Picking out one of the crystals that contain phosphorus by its effective hole mass

Out of 13 crystals that contain phosphorus, which one has an effective hole mass of 0.30 mₑ, within 0.03 mₑ? We calculate effective hole mass one candidate at a time with PBE+D3(BJ) in GPAW. The table below collects the minimum direct gap of the candidates, as found in earlier calculations.

| candidate | structure | minimum direct gap (eV) |
|---|---|---|
| SnPF | P3m1 | 0.90 |
| Zn2PI | R3m | 0.86 |
| B4PN3 | P-6m2 | 0.30 |
| B2PN | P-6m2 | 0.44 |
| Be2PI | P3m1 | 2.86 |
| PCl5 | P2_1/c | 2.36 |
| Ga3As2P | Cm | 0.78 |
| Sb2AsPS6 | Cm | 1.46 |
| Al2GaAs2P | I-4m2 | 1.41 |
| CuSbPCl | P3m1 | 0.81 |
| LuNbP2I2 | Pm | 1.16 |
| Si3Ge3As2P4 | Cm | 0.52 |
| YPbPI2 | P-6m2 | 0.94 |

In crystals that contain phosphorus, the trend from earlier results is that the effective hole mass is mostly larger where the minimum direct gap is larger. We'll let that guide the choice.

The first candidate is Zn2PI, which gives 0.23 mₑ. Since the result is below the target, we pick SnPF with its larger minimum direct gap of 0.90 eV. That gives 0.31 mₑ. So the search stops here: this crystal is the one, found after two runs.